**Thickness of a film with (100) faces required for a target electron affinity in Cs2TiIBrCl4 (I4mm)**

The thickness of a film with (100) faces at which the electron affinity of Cs2TiIBrCl4 (I4mm) reaches 4.77 eV, within 0.01 eV, is sought by calculations with PBE in VASP 6.6.1. Structural relaxation had been carried out separately, with LDA, prior to these calculations. Calculations can be carried out at 3.7, 7.4, 11.1 and 14.8 Å and at no other settings.

A value of 4.50 eV results from the initial run at 3.7 Å. The first run was made at one end of the available settings, and its value was too low. Only settings on one side remain, so 11.1 Å was run next. It gave 4.73 eV.

Since the target was approached but not reached, the next run is made further on, at 14.8 Å, giving 4.77 eV. The result is close enough to 4.77 eV, so the search is ended. In total, three runs were made.